### Finding the strain along [0001] under uniaxial stress at which ZnSiO3 (R32) reaches a target volume per atom

The question here is at which strain along [0001] under uniaxial stress the volume per atom of ZnSiO3 (R32) reaches 8.853 Å³, within 0.008 Å³. Calculations with rigid-ion Morse in LAMMPS 22 Jul 2025 are used to answer it. Only the settings -3, -2, -1 and 0 % were available for the runs.

The first run, at 0 %, gives 8.954 Å³. It is known that stretching a crystal usually gives it more volume. With the present value too high, the next run therefore uses −1 %, which yields 8.903 Å³. Drawing a straight line through the last two results puts the target at about −2.0 %, so the next run is at −2 %, the nearest setting available. It gives 8.852 Å³. Here the tolerance is met, and the search stops after three runs in total.

For reference, every run discussed in this section is collected in the following table in chronological order.

```json
[
  {"strain (%)": 0, "volume per atom (Å³)": 8.954},
  {"strain (%)": -1, "volume per atom (Å³)": 8.903},
  {"strain (%)": -2, "volume per atom (Å³)": 8.852}
]
```